A screen of point defects in crystals that contain silicon for a given substitution energy

Here we have 14 point defects in crystals that contain silicon. We want one whose substitution energy is 1.8 eV, give or take 0.1 eV. The runs use PBEsol in GPAW 26.7.0, one candidate at a time.

We already have the change in volume per atom for all candidates from earlier calculations. They are listed below.

```
candidate	crystal structure	defect	change in volume (%)
Si2GeSn	P-4m2	P-doped, cell of 32 atoms	-0.626
Si7Ge	P2_1/m	Sb-doped, cell of 32 atoms	1.392
Si2Ge	Cm	B-doped, cell of 24 atoms	-3.716
Si2GeC	Pmm2	Ga-doped, cell of 32 atoms	-0.739
Si3Ge2	Imm2	Mg-doped, cell of 30 atoms	1.790
Ta5Si3	I4/mcm	Sb-doped, cell of 32 atoms	1.857
SiGe	Cm	Al-doped, cell of 36 atoms	0.638
Si4GeC5	I-4	In-doped, cell of 40 atoms	1.522
Si5Sn	I-4m2	Sb-doped, cell of 30 atoms	-0.349
Si3Ge	P-6m2	As-doped, cell of 32 atoms	0.347
Si14GeSn	P-42m	Ga-doped, cell of 32 atoms	0.521
Si3Ge12Sn	Pm	In-doped, cell of 32 atoms	1.294
SiC	P3m1	Al-doped, cell of 40 atoms	0.804
Si4GeC	P3m1	As-doped, −2% biaxial strain in the (0001) plane, cell of 24 atoms	-0.261
```

Earlier results hold a useful hint for point defects in crystals that contain silicon. Those with a larger change in volume per atom tend to have a higher substitution energy. So the change in volume per atom guides the search.

We begin with As-doped Si4GeC and obtain -0.1 eV. Too low. We need a larger change in volume per atom, so we take Mg-doped Si3Ge2 (1.790 %). It gives 1.8 eV. This is the crystal we want. It took two runs to find it.